Which of 15 films that contain aluminium has an ionisation energy of 5.506 eV, within 0.050 eV? The ionisation energy is calculated with LDA in VASP, one candidate at a time. The table lists the mean nearest-neighbour distance of each candidate, taken from earlier calculations.

| candidate | crystal structure | film | mean nearest-neighbour distance (Å) |
|---|---|---|---|
| GaAl3As4(010) | Cm | 8.0 Å | 2.41 |
| AlInSbP(11-20) | R3m | 4.2 Å | 2.44 |
| InAlN2(11-20) | P3m1 | 8.2 Å | 1.91 |
| Al2AsP(11-20) | R3m | 9.9 Å | 2.36 |
| InAlSb2(11-20) | R3m | 8.9 Å | 2.68 |
| Al2Ga2InP5(100) | Imm2 | 7.8 Å | 2.34 |
| AlIn4As2P3(11-20) | R3m | 6.2 Å | 2.48 |
| Al2InAs3(100) | I-4m2 | 6.1 Å | 2.48 |
| GaAlN2(11-20) | P3m1 | 4.7 Å | 1.83 |
| ScZnAlO4(11-20) | R3m | 8.0 Å | 1.88 |
| La2AlGaO6(11-20) | R-3 | 5.4 Å | 1.94 |
| GaAlSb2(11-20) | R3m | 8.6 Å | 2.63 |
| Al2Ga2In2SbAs5(11-20) | – | 8 Å, Sb at the surface | 2.46 |
| GaAlP2(11-20) | P3m1 | 9.6 Å | 2.32 |
| AlIn2Sb2As(010) | Imm2 | 19.8 Å | 2.60 |

In earlier results for films that contain aluminium, the mean nearest-neighbour distance and the ionisation energy mostly move in opposite directions: a larger mean nearest-neighbour distance comes with a lower ionisation energy. The search uses this. Starting with InAlN2(11-20), the result is 5.569 eV. This is too high, so a crystal with a larger mean nearest-neighbour distance is next: La2AlGaO6(11-20), with 1.94 Å. It gives 6.186 eV. The value for La2AlGaO6(11-20) went against the rule of thumb, away from the target. This shows that the mean nearest-neighbour distance does not account for everything. The search carries on. Since the value is too high, the search moves to a larger mean nearest-neighbour distance. GaAl3As4(010), with 2.41 Å, gives 5.639 eV. Since the value is too high, the search moves to a larger mean nearest-neighbour distance. AlIn4As2P3(11-20), with 2.48 Å, gives 5.375 eV. By a linear estimate from the last two results, the target corresponds to a mean nearest-neighbour distance near 2.45 Å. Al2Ga2In2SbAs5(11-20), with 2.46 Å, is the closest remaining candidate and gives 5.144 eV. The result for Al2Ga2In2SbAs5(11-20) moved away from the target, against the rule of thumb. The mean nearest-neighbour distance is evidently not all that counts. The search continues. Since the value is too low, the search moves to a smaller mean nearest-neighbour distance. AlInSbP(11-20), with 2.44 Å, gives 5.537 eV. The target was 5.506 eV. This crystal meets it within the tolerance, so the search stops here.